The question was at which strain along [0001] under uniaxial stress the transverse strain of GaAl3N4 (P3m1) reaches -0.291 %, within 0.030 %. I answered it with PBEsol calculations in VASP 6.6.1. The setup allows runs at -1.6, -0.8, +0.8 and +1.6 %, but not at any other setting.

I started at +0.8 %, which gave -0.156 %. With the current value too high, and given that a crystal that is stretched in one direction usually shrinks across it, the sensible next step was +1.6 %. It produced -0.303 %. Since that falls inside the tolerance, no further runs were needed. In total it took two runs.